Among 11 crystals of space group R3m, the one sought has a maximum zone-centre phonon frequency without LO shift of 373.71 cm⁻¹, allowing 20.00 cm⁻¹. Its maximum zone-centre phonon frequency without LO shift is obtained candidate by candidate with PET-MAD-S 1.6 in UPET.

Known values of the bulk modulus from earlier calculations are collected for all candidates here.

| candidate | bulk modulus (GPa) |
|---|---|
| Ga2CS | 93.58 |
| Li2AlCuAs2 | 41.63 |
| TaMoC2 | 225.56 |
| AlAuN2 | 160.62 |
| Ga5As2P2N | 82.62 |
| ZnCd4Te5 | 39.26 |
| MgPb3Te2Se2 | 43.16 |
| Al5Sb3As2 | 56.18 |
| Al5P3N2 | 105.12 |
| In3Au2Pd | 81.19 |
| CuGeAsS | 68.93 |

Among crystals of space group R3m, a higher bulk modulus has mostly gone with a higher maximum zone-centre phonon frequency without LO shift in earlier results, and the search uses this to choose.

For Ga5As2P2N, the first candidate, the calculation gives 600.87 cm⁻¹. Since the result exceeds the target, ZnCd4Te5 follows, its bulk modulus being lower at 39.26 GPa. The result is 186.03 cm⁻¹. On a straight line through the previous two results, the target falls at a bulk modulus of about 58.88 GPa. Next is Al5Sb3As2 (56.18 GPa), giving 360.27 cm⁻¹. This crystal matches the target of 373.71 cm⁻¹ and is the one that was looked for. The search ends after three runs.